Finding the pressure that gives Al (fcc) a chosen shortest interatomic distance

At what pressure does the shortest interatomic distance of Al (fcc) come to 2.796 Å, give or take 0.009 Å? This search answers the question with LDA calculations run in the unnamed plane-wave code. Runs are available at -2, -1, 0, 2.1, 4.5, 9, 15, 22.5 and 30 GPa and at no other settings.

At 4.5 GPa, the starting point, the calculation yields 2.771 Å. The value obtained so far is too low. Since pressure usually brings the atoms closer together, the next run uses 2.1 GPa, which gives 2.794 Å. The result is close enough to the target of 2.796 Å, and no further runs are needed.